The question was which of 14 crystals of two elements has a band gap of 2.401 eV, within 0.200 eV. I calculated the band gap one candidate at a time with r2SCAN+D3(BJ) in GPAW 26.7.0. Before these calculations, I relaxed the structures with PBE. Below is the mean atomic mass of each candidate, which was known beforehand.

| candidate | structure | mean atomic mass (u) |
|---|---|---|
| LaIn3 | Cu3Au type | 121 |
| InHg | R-3m | 158 |
| CuCl | zinc blende | 49 |
| GaSb | zinc blende | 96 |
| AlN | zinc blende | 20 |
| GaN | wurtzite | 42 |
| Al2Au | antifluorite | 84 |
| GeO2 | P3_121 | 35 |
| ZnAu | CsCl type | 131 |
| CaGa5 | F-43m | 65 |
| SnO2 | P3_221 | 50 |
| ZnO | wurtzite | 41 |
| ZnTe | wurtzite | 96 |
| Al2O3 | R-3c | 20 |

Earlier results for crystals of two elements show that those with a higher mean atomic mass mostly have a smaller band gap, so I used that to guide the choice. AlN came first and gave 3.963 eV. The value was above the target. Going to a higher mean atomic mass meant SnO2, at 50 u, which gave 2.373 eV. Since this is within the tolerance, this crystal is the answer, found after two runs.